Controlling the lattice parameter c of SbAs (C2/m) with the share of Sb replaced by Bi: a worked exercise

Problem: at which share of Sb replaced by Bi does the lattice parameter c of SbAs (C2/m) reach 7.271 Å, within 0.010 Å? We answer this with calculations using PBE in the unnamed plane-wave code. Runs are possible only at the settings 0, 16.7, 66.7, 83.3 and 100 %.

Start with a run at 16.7 %. This gives 7.118 Å.

We are below the target. To find the direction, we make a second run at 83.3 %. It yields 7.270 Å.

The result agrees with the target 7.271 Å within the tolerance. We stop after two runs.